Screening crystals with the antifluorite structure for a given longitudinal speed of sound

This section searches 14 crystals with the antifluorite structure for a longitudinal speed of sound of 6.44 km/s within 0.20 km/s, calculating one candidate after another with PBE in GPAW.

Values of mean atomic mass, already known for all candidates, are as follows.

```
candidate  mean atomic mass (u)
Ca2Ge                        51
Zn2Pt                       109
Mg2Pt                        81
Mg2Ge                        40
Cd2Pt                       140
Ca2Si                        36
Al2Pt                        83
Hg2Sn                       173
In2Pt                       142
Rb2Te                       100
Ga2Au                       112
Al2Cu                        39
Al2Pd                        53
Co2P                         50
```

Rule from earlier results, limited to crystals with the antifluorite structure: a higher mean atomic mass mostly goes with a lower longitudinal speed of sound. This rule guides the choice.

Al2Pt is calculated first. Its longitudinal speed of sound is 4.79 km/s. The result falls short of the target. The next candidate has a lower mean atomic mass: Al2Cu (39 u), giving 6.44 km/s. This crystal is the one sought, and the search ends after two runs.